Target ionisation energy among films with (001) faces

This page records a search among 8 films with (001) faces for an ionisation energy of 4.8 eV, within 0.1 eV. Each candidate is calculated in turn with r2SCAN in the unnamed code.

Values of mean nearest-neighbour distance, known for each candidate from previous calculations, are summarised in the following table.

| candidate | crystal structure | film | mean nearest-neighbour distance (Å) |
|---|---|---|---|
| ThGeO4(001) | I4_1/a | 11.5 Å | 1.864 |
| Pb2TeSe(001) | C2/m | 14.5 Å | 2.994 |
| PbS(001) | rock salt | 11.8 Å | 2.705 |
| CdO(001) | P4_2/mnm | 7.2 Å | 2.113 |
| ZnSb(001) | Pbca | 8.1 Å | 2.596 |
| HfTiO4(001) | P2/c | 5.1 Å | 1.915 |
| BaO(001) | rock salt | 8.2 Å | 2.685 |
| MoPbO4(001) | I4_1/a | 12.0 Å | 1.893 |

For films with (001) faces, earlier results indicate that the ionisation energy is mostly lower when the mean nearest-neighbour distance is larger. This trend was applied when selecting candidates.

The first candidate is HfTiO4(001), for which 6.3 eV is obtained. The result is above the target. ZnSb(001), whose mean nearest-neighbour distance is larger (2.596 Å), is calculated next, and 4.8 eV is obtained. This crystal is therefore the one that was sought, and the search ends after two runs.